A screen of crystals of space group Pm by band gap

The question here is which of 11 crystals of space group Pm reaches a band gap of 1.0 eV, give or take 0.1 eV. We calculated the band gap one candidate at a time, using PBE in GPAW. The geometries were relaxed first, using rev-vdW-DF2, and then kept fixed for these calculations.

Here is the mean atomic mass of each candidate, which is known before the search starts.

```
candidate    mean atomic mass (u)
Ge8TeSe5S2                  72.98
Ge3SnO4                     50.07
Sn8Te2Se3S3                 96.12
GeSnTeSe                    99.48
ZrPbSeS2                    88.30
WMoTe2Se2                  115.49
Cd8TeSe5S2                  92.87
PtSnSe3S                    97.13
WSiP2O8                     33.49
Ge3SnSe2S2                  69.83
SnPb3TeSe3                 138.10
```

Among crystals of space group Pm, earlier results show that a smaller band gap is mostly found where the mean atomic mass is higher. This guided our choice.

The first candidate is SnPb3TeSe3, and its band gap comes out as 0.0 eV. That falls short of the target. Moving to a lower mean atomic mass, we tried Ge3SnSe2S2 at 69.83 u, which gives 0.8 eV. A linear estimate based on the last two results gives a mean atomic mass of about 52.76 u. Of the remaining crystals, Ge3SnO4 is closest at 50.07 u, and its result is 0.9 eV. That is close enough, so this is the one.